For CsBr (CsCl type), which pressure gives a linear thermal expansion coefficient at 300 K of 25.35 ×10⁻⁶/K within 2.00 ×10⁻⁶/K? Calculations with PBEsol in VASP decide. Given: calculations can be carried out at 0, 2, 4 and 8 GPa and at no intermediate or further setting.

The first run is at 0 GPa and gives 49.94 ×10⁻⁶/K. Since the first run already sat at an end of the range and came out too high, every remaining candidate lies on one side of it. Next: 2 GPa. Result: 28.48 ×10⁻⁶/K.

Right direction, too short. Next run at 4 GPa: 20.58 ×10⁻⁶/K. The available settings do not reach 25.35 ×10⁻⁶/K within the tolerance. The bracketing neighbours are 2 GPa and 4 GPa, and the closer of the two is 2 GPa, with 28.48 ×10⁻⁶/K. Joining the two results by a straight line, the target corresponds to about 2.8 GPa.